## A screen of crystals that contain oxygen by effective electron mass

The aim is to find, among 16 crystals that contain oxygen, a crystal with an effective electron mass of 0.770 mₑ within 0.050 mₑ. Candidates are calculated one after another with HSE06 in VASP. Earlier calculations give the minimum direct gap for every candidate, as shown in the table.

```
candidate          structure  minimum direct gap (eV)
In2Ge2O7                C2/m                    3.901
Ca2SnO4               I4/mmm                    5.056
La2O3                  P-3m1                    5.433
SrTiO3      cubic perovskite                    3.705
LaGaO3      cubic perovskite                    5.016
KTaO3       cubic perovskite                    4.160
CaSn2O5                 C2/c                    3.314
La2ScAlO6               C2/m                    5.585
Li3NbO4                I-42m                    7.103
SrNiO3                P6_3mc                    3.292
Ba2TaAsO6              Fm-3m                    3.338
Cs2Sn2O3                R-3m                    1.712
MgCdO2                   R3m                    2.180
Li3BiO4                I-42m                    3.122
CaInAsO               P6_3mc                    1.587
BaSrScNbO6                R3                    4.462
```

For crystals that contain oxygen, earlier results suggest that the minimum direct gap and the effective electron mass tend to rise together. Candidates with a larger minimum direct gap are therefore expected to have a larger effective electron mass.

The search begins with CaInAsO. Its effective electron mass is 0.170 mₑ.

Since the value is too low, we turn to SrNiO3, with a larger minimum direct gap of 3.292 eV. The result is 1.569 mₑ.

Next comes MgCdO2, whose minimum direct gap of 2.180 eV is closest to the linear estimate of 2.318 eV. Its result is 0.282 mₑ.

A linear estimate based on the last two results points to a minimum direct gap of about 2.602 eV, and Li3BiO4, the nearest remaining candidate at 3.122 eV, yields 0.549 mₑ.

The search ends here without a match. From the results so far and the rule that guided the search, the wanted crystal should have a minimum direct gap between 3.122 eV and 3.292 eV, but none of the untried candidates falls in that range. The closest result came from Li3BiO4, at 0.549 mₑ.